## Tuning the effective electron mass of TiO2 (P2_1/c) by biaxial strain in the (010) plane

For TiO2 (P2_1/c), the biaxial strain in the (010) plane is adjusted until the calculated effective electron mass lies within 0.020 mₑ of 1.425 mₑ. All runs use PBEsol in GPAW 26.7.0. Calculations are available only at the following settings: -1.5, -1, -0.5 and 0 %.

A first calculation at 0 % returns 1.805 mₑ.

An extreme setting was used first and gave a value above the target. The search is thus confined to the settings on the opposite side, of which -0.5 % is taken next. It yields 1.620 mₑ.

The linear estimate based on the last two runs is -1.03 %. At -1 %, the nearest setting available, the result is 1.498 mₑ.

A straight line through the two most recent runs puts the target at roughly -1.30 %. The next run uses -1.5 %, the closest possible setting, and yields 1.419 mₑ.

The deviation from 1.425 mₑ is within the tolerance. The search is complete after four runs.

All runs described above are listed below in the order in which they were made.

```json
[
  {"strain (%)": 0, "electron mass (mₑ)": 1.805},
  {"strain (%)": -0.5, "electron mass (mₑ)": 1.620},
  {"strain (%)": -1, "electron mass (mₑ)": 1.498},
  {"strain (%)": -1.5, "electron mass (mₑ)": 1.419}
]
```